### Matching a wanted mean nearest-neighbour distance within crystals of space group P4mm

Among 11 crystals of space group P4mm, find one with a mean nearest-neighbour distance of 2.62 Å (tolerance 0.02 Å). Calculations: PBEsol in VASP 6.6.1, one candidate per run. For all candidates the mean atomic mass is known already:

```
candidate    mean atomic mass (u)
Co3Pd3Pt2                   110.8
BaSrTiNbO6                   46.2
Y2ScInN4                     49.2
MnFe2Ni5Pd4                  73.8
SrHfO3                       62.8
YSc4AlN6                     31.6
NiCuPtMo9                    98.4
Al2CoCu3                     50.6
TiCo3Ru3Mo                   78.0
Al5Ni3CuIr                   56.7
TaVSi3Ge                     64.8
```

For crystals of space group P4mm, previous calculations show mean atomic mass and mean nearest-neighbour distance mostly rising together: a higher mean atomic mass, a larger mean nearest-neighbour distance. The choice follows from that.

First candidate Al2CoCu3, result 2.46 Å. Too low. A higher mean atomic mass should help, so the next candidate is MnFe2Ni5Pd4, with a mean atomic mass of 73.8 u. It gives 2.53 Å. By a linear estimate the target needs a mean atomic mass of about 103.6 u. I ran NiCuPtMo9 (98.4 u), the nearest remaining, and got 2.71 Å. A straight line through the last two results puts the target at a mean atomic mass of about 86.1 u. Closest among those left is TiCo3Ru3Mo (78.0 u), which gives 2.54 Å. The search stops here with no candidate found. Both the data so far and the guiding rule point to a mean atomic mass between 78.0 u and 98.4 u. No untried crystal has one in that range. The closest after four runs was the value for TiCo3Ru3Mo, 2.54 Å.